We looked for the biaxial strain in the (0001) plane at which the band gap of ScCu3Se3 (R-3) comes to 0.688 eV, allowing a tolerance of 0.009 eV. Each run used PBEsol in GPAW. Calculations are available only at the following settings: -1.5, 0, +1.5 and +3 %.

At 0 %, the starting point, the result is 0.752 eV.

The value is above the target. With only one point the direction is not yet known, so we tried +1.5 % next and got 0.808 eV.

A straight line through the last two runs reaches the target at about -1.7 %. The nearest available setting is -1.5 %, which gives 0.687 eV.

That meets the target within the tolerance, which ends the search after three runs.

The table below lists every run described above, in the order in which they were made.

| strain (%) | band gap (eV) |
|---|---|
| 0 | 0.752 |
| 1.5 | 0.808 |
| -1.5 | 0.687 |